Matching a target volume per atom among crystals of space group P3m1

The aim was to find which of 15 crystals of space group P3m1 had a volume per atom of 20.0 Å³, within 0.6 Å³. The volume per atom was calculated with PET-OMat-S+D3(BJ) in UPET, one candidate at a time. For all candidates, the mean atomic mass had been known in advance:

\begin{tabular}{lr}
\hline
candidate & mean atomic mass (u) \\
\hline
Ga8Te2SeS5 & 65.77 \\
Ga3InS4 & 56.53 \\
Ga8Te4Se3S & 83.57 \\
CdHgSeS & 106.01 \\
MgZn2O3 & 33.84 \\
In4SeS3 & 79.30 \\
Bi3Te2Se & 160.19 \\
Ga7InTe3Se5 & 86.28 \\
Ga3AsP2 & 57.67 \\
Zn3TeSeS & 72.46 \\
ScAlGaN3 & 30.61 \\
Zn4SeS3 & 54.58 \\
Ga5InAs3P3 & 65.09 \\
Al2TeSe & 65.13 \\
WMoSe3S & 91.46 \\
\hline
\end{tabular}

Among crystals of space group P3m1, a higher mean atomic mass had mostly gone with a larger volume per atom in earlier results, and the candidates were chosen accordingly.

Calculation began with In4SeS3, whose volume per atom came out at 27.1 Å³. This was too high, so a crystal with a lower mean atomic mass came next: MgZn2O3, with 33.84 u. It gave 12.1 Å³. A straight line through the last two results put the target at a mean atomic mass of about 57.78 u. Of the remaining candidates, Ga3AsP2 (57.67 u) came nearest and gave 21.1 Å³. The linear estimate from the last two results pointed to a mean atomic mass of about 54.76 u, and Zn4SeS3, whose mean atomic mass was 54.58 u, came closest of the remaining crystals. It gave 20.3 Å³. This crystal met the tolerance, and the search stopped after four runs.